Which of the 10 crystals that contain arsenic has a maximum zone-centre phonon frequency without LO shift of 311 cm⁻¹, to within 30 cm⁻¹? The maximum zone-centre phonon frequency without LO shift is calculated for one candidate at a time with PBE+D3(BJ) in VASP.

The candidates and their mean nearest-neighbour distance, as found in earlier calculations, are as follows.

| candidate | mean nearest-neighbour distance (Å) |
|---|---|
| Mg2AsI (R3m) | 2.6020 |
| Al2AsP (P-4m2) | 2.3920 |
| SbAsSe3 (R3m) | 2.7361 |
| As4Se3S3 (Cm) | 2.4407 |
| GaBAsN (P-6m2) | 1.9005 |
| SnPbAsP (R3m) | 2.5929 |
| PdAs2 (I4/mmm) | 2.7048 |
| Al2B2AsPN2 (P-6m2) | 1.8510 |
| Hg2AsCl (R3m) | 2.6424 |
| Ga2SbAs (P3m1) | 2.5151 |

In earlier results for crystals that contain arsenic, crystals whose mean nearest-neighbour distance is larger mostly have a maximum zone-centre phonon frequency without LO shift that is lower. This trend steers the search.

For the first candidate, Al2AsP, the result is 421 cm⁻¹. Too high. The next choice is Ga2SbAs, whose mean nearest-neighbour distance of 2.5151 Å is larger, and it yields 250 cm⁻¹. A linear estimate from the last two results suggests a mean nearest-neighbour distance of roughly 2.4712 Å. The nearest remaining candidate is As4Se3S3, at 2.4407 Å, which yields 324 cm⁻¹. This crystal meets the target of 311 cm⁻¹, which concludes the search after three runs.